**Biaxial strain in the (0001) plane as a handle on the volume per atom of GaInAsN (P3m1)**

The task is to find the biaxial strain in the (0001) plane that brings the volume per atom of GaInAsN (P3m1) to 18.437 Å³, within 0.030 Å³, using PET-MAD-S 1.6+D3(BJ) in UPET 0.3.1. Here the choice is fixed in advance: a run is possible at -1, 0, +1 and +2 % and at no other setting.

First we try 0 %, which gives 18.664 Å³. With the value too high, and given that stretching a crystal usually gives it more volume, the next setting to try is −1 %. It gives 18.441 Å³. So we are within the tolerance of the target and can stop here.